# Picking out a crystal of wanted elastic constant C11 from crystals that contain copper

Among 11 crystals that contain copper, we look for an elastic constant C11 of 218 GPa within 6 GPa. Candidates are run one after another with PET-OMat-S in UPET. Known values of the volume per atom, taken from earlier calculations, are given for all candidates in the table.

| candidate | structure | volume per atom (Å³) |
|---|---|---|
| Li2CoCuO4 | I-4m2 | 8.642 |
| Al2CoCu | Heusler | 12.398 |
| Cu3Ag3N2 | P-4m2 | 16.998 |
| AlCu5AgSn | R3m | 14.487 |
| CdCuSe2 | R3m | 24.855 |
| CdCu2HgS4 | P3m1 | 21.686 |
| Cu4SeC4S3N4 | R3m | 18.142 |
| Ti2Al9Ni2Cu2 | P3m1 | 15.656 |
| NiCu11 | P-6m2 | 11.699 |
| CrFeCu4Ge2 | R-3m | 13.270 |
| Al2CuRh | Heusler | 13.453 |

Among crystals that contain copper, a larger volume per atom has mostly gone with a lower elastic constant C11 in earlier results, and the search uses this as a guide.

1. First up is Cu4SeC4S3N4: 55 GPa.
2. Since the result falls short, the next pick has a smaller volume per atom: Li2CoCuO4 at 8.642 Å³, yielding 214 GPa.

The search is therefore over: this crystal meets 218 GPa.